# Finding the pressure at which Rh (fcc) reaches a target volume per atom

To locate the pressure at which Rh (fcc) attains a volume per atom of 13.618 Å³ within 0.020 Å³, we performed MEAM calculations in LAMMPS at several settings. Only the settings 0, 2, 4, 6 and 8 GPa are admissible in the runs, which means that the search proceeds over these values alone.

Starting at 0 GPa, we obtain 13.718 Å³.
As the current result is too high and pressure lowers the volume per atom, the search continues on the side this indicates, with 2 GPa. That run gives 13.618 Å³.
Since this falls inside the tolerance, the search ends, after two runs in total.